For BN (Fmm2), we look for the number of layers that gives an electron affinity of 1.532 eV (within 0.050 eV). Calculations with LDA in ABINIT will tell us. The structures used here were not relaxed with the same method. They had been relaxed with rev-vdW-DF2 first. The available settings are 1, 2, 3 and 5 layers. No values in between can be computed here.

We begin with a run at 3 layers. It returns 2.304 eV. We are too high, and one point says nothing about the slope. Next we run at 2 layers, and get 2.062 eV. That step helped, but not enough. We take the next one in the same direction, to 1 layer. It returns 1.559 eV. That is within the tolerance, so the search ends.

Here is the full list of runs. The order is the order of calculation.

```
layers,electron affinity (eV)
3,2.304
2,2.062
1,1.559
```